To determine at which thickness of a film with (100) faces the density of states near the Fermi level of BaAl4 (I4/mmm) comes to 0.37 states/eV per atom (within 0.01 states/eV per atom), we performed a series of PBE calculations with VASP. The crystal structures used in these calculations had previously been relaxed at the PBEsol level. Runs can be carried out only at 6.8, 9, 11.3 and 13.6 Å, with no intermediate settings.

The first run, at 9 Å, gives 0.48 states/eV per atom.

This exceeds the target, so a second run at 6.8 Å was needed to see which way to proceed, and it gives 0.65 states/eV per atom.

The last step went in the wrong direction, so the next run was made on the other side, at 13.6 Å, giving 0.36 states/eV per atom.

With this result inside the tolerance, the search stops, having taken three runs in total.

The following table gathers the complete set of runs from the preceding discussion, ordered as they were made.

| thickness (Å) | DOS within 0.2 eV of the Fermi level (states/eV per atom) |
|---|---|
| 9 | 0.48 |
| 6.8 | 0.65 |
| 13.6 | 0.36 |